This section asks which pressure gives ZnSiPbS4 (R3m) a lattice parameter c of 40.66 Å, within 0.10 Å, and answers it with PBE+D3(BJ) calculations in VASP 6.6.1. Calculations can be done at 0, 1.5, 3, 4.5 and 6 GPa and at no other setting.

The first run, at 0 GPa, gives 42.79 Å. It is known that pressure usually shortens the lattice parameters. With the current value too high, the search continues at 3 GPa, which yields 40.90 Å.

The last change went the right way without reaching the target. Continuing to 4.5 GPa gives 40.36 Å. The results for the adjacent settings 3 GPa and 4.5 GPa enclose 40.66 Å, yet each lies outside the tolerance. The closest result belongs to 3 GPa and amounts to 40.90 Å. Joining the two results by a straight line gives an estimate of about 3.7 GPa for the target.